**A target Fermi velocity among crystals that contain arsenic**

The search covers 11 crystals that contain arsenic for a Fermi velocity of 6.89 ×10⁵ m/s, within 0.30 ×10⁵ m/s. Each candidate is run separately with SCAN in VASP. The structures were relaxed beforehand with PBEsol, a different method. Known mean atomic mass of the candidates:

```
candidate	structure	mean atomic mass (u)
MgNiAsCl	P-6m2	48
InTlAs2	P4/mmm	117
InAuAs2	P4/mmm	115
Fe2AsCl	R3m	56
GaInAsN	P3m1	68
CrFeAsP	P3m1	53
Fe2AsBr	R3m	67
GaInAs2	P4/mmm	84
SiPbAs2	R3m	96
Fe2AsI	R3m	78
WAs	I4_1md	129
```

For crystals that contain arsenic, earlier results suggest that the Fermi velocity is mostly higher where the mean atomic mass is higher, so the choice follows the mean atomic mass.

First candidate: InAuAs2, with a Fermi velocity of 9.47 ×10⁵ m/s.

The result is too high. Next comes SiPbAs2, whose mean atomic mass is lower (96 u). It gives 6.80 ×10⁵ m/s.

This crystal fits the target, so the search stops here.